Among 12 crystals of space group R3m that contain oxygen, I want the one whose maximum zone-centre phonon frequency without LO shift comes to 642.0 cm⁻¹ within 20.0 cm⁻¹. The maximum zone-centre phonon frequency without LO shift is calculated with PBE in CP2K, candidate by candidate.

Table of mean nearest-neighbour distance for the candidates, taken from earlier calculations:

```
candidate  mean nearest-neighbour distance (Å)
BaPbSO                                    2.78
BaSrSO                                    2.85
Ga2CO                                     1.99
PbTiO3                                    2.00
CaTiO3                                    1.99
SrTiO3                                    2.06
ZnCdO2                                    2.05
LaLuCO                                    2.47
Al2O3                                     1.88
AlInO3                                    1.96
Al2CO                                     1.92
BaTiO3                                    2.06
```

Among crystals of space group R3m that contain oxygen, a larger mean nearest-neighbour distance has mostly gone with a lower maximum zone-centre phonon frequency without LO shift in earlier results, so I let the mean nearest-neighbour distance guide my choice. Run 1 is LaLuCO, giving 530.4 cm⁻¹. That is below the target. I move to a smaller mean nearest-neighbour distance and take SrTiO3 (2.06 Å), which gives 553.7 cm⁻¹. Since the value is too low, I pick Al2CO, whose mean nearest-neighbour distance is smaller at 1.92 Å. Result: 764.0 cm⁻¹. A straight line through the last two results puts the target at a mean nearest-neighbour distance of about 2.00 Å. Of the candidates left, PbTiO3 is nearest (2.00 Å), and it gives 571.1 cm⁻¹. Drawing a straight line through the last two points, I expect the target near a mean nearest-neighbour distance of 1.97 Å. I take AlInO3 (1.96 Å) and get 632.1 cm⁻¹. This is the crystal I was looking for, and the search ends after five runs.